At which biaxial strain in the (001) plane does the effective hole mass of Mg2GeS2O2 (Cm) come to 0.58 mₑ, within 0.01 mₑ? Calculations with PBEsol in VASP 6.6.1 answer this. Only the settings -1.2, 0, +1.2 and +2.4 % are available for this search.

Starting at +2.4 %, the calculation gives 0.70 mₑ. The first result, from a setting at the end of the range, lies above the target. The remaining settings all lie on one side, and the search picks +1.2 % from them. This run returns 0.63 mₑ. A linear estimate from the last two runs puts the target near +0.3 %. The run at 0 %, the closest setting available, gives 0.58 mₑ. This lies within the tolerance, so the search stops here.

The table below lists every run described above, in the order of execution.

| strain (%) | hole mass (mₑ) |
|---|---|
| 2.4 | 0.70 |
| 1.2 | 0.63 |
| 0 | 0.58 |